Which of 12 crystals that contain germanium has a formation energy of −0.3225 eV/atom, to within 0.0700 eV/atom? To answer this, the formation energy is calculated candidate by candidate with PBEsol, using VASP 6.6.1.

The starting point is the volume per atom of the candidates, taken from earlier calculations and given in the following table.

```
candidate,volume per atom (Å³)
Co2NiPdSi3Ge (Pm),12.599
Zn2GePbP4 (I-4),21.544
CoNi2AuGe4 (Pm),14.164
Li8GeO6 (P6_3cm),9.296
Ti2W2Si3Ge (Pm),14.835
MgCuGeSnO6 (R3),10.522
ZrSi3Ge2N8 (Cc),12.166
Cs2GeSnCl6 (P4/mmm),30.985
NbWGe4 (P4/mmm),15.394
TiPt7Si5Ge3 (Pm),15.432
Li4Ti2SiGeO10 (P-4m2),10.405
AuRhGe2 (Pmn2_1),16.362
```

Since earlier results for crystals that contain germanium show a higher formation energy mostly accompanying a larger volume per atom, this relation serves as a guide in the search. The calculation for MgCuGeSnO6, the first candidate, yields −1.6951 eV/atom. To raise the value toward the target, a crystal with a larger volume per atom is chosen next: Zn2GePbP4, at 21.544 Å³, which gives −0.0795 eV/atom. To bring the value down toward the target, a crystal with a smaller volume per atom is chosen next: AuRhGe2, at 16.362 Å³, which gives −0.2830 eV/atom. The crystal therefore matches the target within the tolerance and is the one the search was looking for.